At which share of N replaced by As does the bulk modulus of BN (zinc blende) reach 308.37 GPa, within 20.00 GPa? We answer this with PET-OMAD-S calculations in UPET 0.3.1. Keep in mind that runs are possible only at 0, 25, 50, 75 and 100 %.

At 25 %, the starting point, the result is 264.20 GPa. The value is below the target, but one run does not show the direction. So we try 50 %, which gives 195.90 GPa. Drawing a straight line through the last two points, we expect the target at about 9 %. At 0 %, the nearest setting we can use, the result is 363.70 GPa. Here the search ends without a match. The results for 0 % and 25 % lie on either side of 308.37 GPa, and both are outside the tolerance. The better of the two is 25 %, at 264.20 GPa. Linear interpolation puts the target at about 14 %.